Finding the biaxial strain in its plane at which Pt3Te2 (single layer) reaches a target maximum zone-centre phonon frequency without LO shift

We now ask at which biaxial strain in its plane the maximum zone-centre phonon frequency without LO shift of Pt3Te2 (single layer) reaches 169.46 cm⁻¹, to within 1.00 cm⁻¹, and we answer this with calculations using PET-OMat-S in UPET 0.3.1. The calculations, however, can be carried out only at -2, -1, 0, +1 and +2 %, so any answer has to come from among these settings.

Our first run is made at +1 % and returns 191.58 cm⁻¹.

This is too high, and a single run does not tell us which way to move, so we make a second run at +2 %. It gives 196.84 cm⁻¹.

Since the last step took us away from the target, we try 0 %, on the opposite side, where the calculation gives 185.13 cm⁻¹.

If we draw a straight line through the last two results, it meets the target at roughly −2.7 %. We therefore run at −2 %, the closest setting available, and obtain 168.96 cm⁻¹.

That falls within the tolerance, so no further runs are needed, and the search is complete after four runs.